For WMoSe4 (single layer), the share of Se replaced by S giving a lattice parameter b of 5.7603 Å, within 0.0070 Å, was sought. The runs used GFN1-xTB in tblite. Runs were available for 0, 37.5, 62.5, 75 and 100 %, and only for these.

The first run, at 37.5 %, gave 5.6927 Å. Too low so far. The direction could not be told from one run, so a run at 0 % was added, which gave 5.7564 Å. This was within the tolerance, and the search ended after two runs.